# A screen of crystals that contain lanthanum by Debye temperature

Using PET-OMat-S in UPET, we calculate the Debye temperature of 15 crystals that contain lanthanum one by one until one reaches 199.0 K, within 10.0 K.

Earlier calculations give the volume per atom for every candidate, as listed below.

```json
[
  {"candidate": "LaGa3Rh", "structure": "I4mm", "volume per atom (Å³)": 20.2},
  {"candidate": "La3Al", "structure": "Cu3Au type", "volume per atom (Å³)": 30.8},
  {"candidate": "LaYNi2C4", "structure": "Pmm2", "volume per atom (Å³)": 13.1},
  {"candidate": "LaCu2Pt3", "structure": "Cmmm", "volume per atom (Å³)": 17.7},
  {"candidate": "La4BiSb3", "structure": "Pm-3m", "volume per atom (Å³)": 35.6},
  {"candidate": "LaCu3Pt2", "structure": "P6/mmm", "volume per atom (Å³)": 17.2},
  {"candidate": "LaZnCu", "structure": "Imm2", "volume per atom (Å³)": 21.3},
  {"candidate": "LaEuTi2O6", "structure": "P4/mmm", "volume per atom (Å³)": 12.3},
  {"candidate": "LaSm", "structure": "R-3m", "volume per atom (Å³)": 35.4},
  {"candidate": "LaGa5Ir", "structure": "P4/mmm", "volume per atom (Å³)": 19.9},
  {"candidate": "ThLa2Cd3Ir3", "structure": "Amm2", "volume per atom (Å³)": 23.2},
  {"candidate": "LaYGa4Rh6", "structure": "P6/mmm", "volume per atom (Å³)": 17.6},
  {"candidate": "LiLaGeP2", "structure": "Pmmm", "volume per atom (Å³)": 19.4},
  {"candidate": "La2O3", "structure": "P-3m1", "volume per atom (Å³)": 16.6},
  {"candidate": "LaGe2BiO6", "structure": "R-3m", "volume per atom (Å³)": 18.9}
]
```

To choose among the candidates, we use what earlier results for crystals that contain lanthanum show: a larger volume per atom mostly comes with a lower Debye temperature.

For LaSm, the first candidate, the calculated Debye temperature is 142.6 K. The result falls short, and the next choice is La3Al, whose volume per atom of 30.8 Å³ is smaller. It yields 184.9 K. Since the result lies below the target, we turn to a crystal with a smaller volume per atom. This is ThLa2Cd3Ir3, at 23.2 Å³, and it gives 191.7 K. This crystal meets the target of 199.0 K, and the search stops after three runs.